### Pressure and the volume per atom of TaSiSnC (Pmm2)

This search looked for the pressure that brought the volume per atom of TaSiSnC (Pmm2) to 16.307 Å³, within 0.060 Å³, using r2SCAN calculations in VASP. Only 0, 2.5, 5, 7.5 and 10 GPa were available as settings for the runs.

At 7.5 GPa, the first result was 16.000 Å³. The value so far was too low. Since pressure lowers the volume per atom, the next run used 5 GPa, which gave 16.272 Å³. This met the target within the tolerance. In all, two runs were made.